A crystal with a specified elastic constant C11 from among crystals of four elements

We sought which of 11 crystals of four elements has an elastic constant C11 of 235.9 GPa, within 9.0 GPa, calculating the elastic constant C11 one candidate at a time with MACE-MPA-0 in MACE 0.3.16. Earlier calculations provide the formation energy for every candidate, as summarized below.

| candidate | formation energy (eV/atom) |
|---|---|
| ScTaCd2O6 (P4/mmm) | -2.259 |
| Mg2ZrSiO6 (R3) | -2.982 |
| SrSc2SnO6 (R3) | -2.971 |
| LaAlBi2O6 (R3) | -2.263 |
| Gd2Al4Ga4Co (P4/mmm) | -0.445 |
| Sr2HfSnO6 (P4/m) | -2.957 |
| Fe2CuAuSb2 (P-4m2) | 0.194 |
| CaBe6CdS8 (P-42m) | -0.940 |
| Sr2RuPbO6 (P4/mmm) | -1.794 |
| YInSeO (R3m) | -1.900 |
| Sc2AlBiO6 (R-3) | -2.816 |

Among crystals of four elements, a higher formation energy has mostly gone with a lower elastic constant C11 in earlier results, and the choice of candidates is guided by this.

1. A first calculation for CaBe6CdS8 gives 103.6 GPa.
2. With the result below the target, we turned to Sc2AlBiO6, whose formation energy of -2.816 eV/atom is lower, and found 295.9 GPa.
3. On a linear estimate from the two most recent results, the target corresponds to a formation energy near -2.231 eV/atom. The closest remaining candidate is ScTaCd2O6, at -2.259 eV/atom. Its result is 319.8 GPa.
4. The value for ScTaCd2O6 departs further from the target, against the expected trend, so the formation energy is evidently not the only factor. As the result is too high, Sr2RuPbO6 was taken next because of its higher formation energy, -1.794 eV/atom, and it gives 227.9 GPa.

As this value agrees with 235.9 GPa within the tolerance, this is the crystal sought, and the search ends here.